**Determination of the pressure that yields a target density in SiO2 (rutile)**

The question addressed here is at which pressure the density of SiO2 (rutile) reaches 4.26 g/cm³, within 0.01 g/cm³. It is answered by PBEsol calculations in VASP. Calculations can be carried out only at 0, 2.5, 5 and 7.5 GPa.

The search begins at 0 GPa, where the value is 4.23 g/cm³.

The current value is too low. It is known that pressure raises the density. The search therefore moves to 5 GPa, which yields 4.30 g/cm³.

From a linear estimate based on the last two runs, the target lies at about 2.1 GPa. The next run is therefore made at 2.5 GPa, the nearest available setting, and gives 4.26 g/cm³.

The target, 4.26 g/cm³, is thus reached within the tolerance after three runs.